Runs with PET-OMAD-S in UPET 0.3.1 are used to find the share of Si replaced by Ge at which ZrTiSi2 (Pmn2_1) reaches a lattice parameter b of 6.7372 Å. A deviation of up to 0.0050 Å is accepted. Calculations are available only at 0, 6.25, 12.5 and 25 %.

At 0 %, the first run gives 6.7101 Å. A value that is too low came from the first run. That run used a setting at the end of the range. The remaining candidates all lie on one side. 12.5 % comes next. The result is 6.7266 Å.

By a straight line through the last two results, the target lies at about 20.5 %. Of the available settings, 25 % is nearest. It yields 6.7495 Å. No setting meets the tolerance. The target of 6.7372 Å falls between the results for 12.5 % and 25 %. These two settings are neighbours. 12.5 % comes closest, at 6.7266 Å. Linear interpolation puts the target at about 18.3 %.

The table below lists all runs described above, in the order in which they were made.

```
share replaced (%),b (Å)
0,6.7101
12.5,6.7266
25,6.7495
```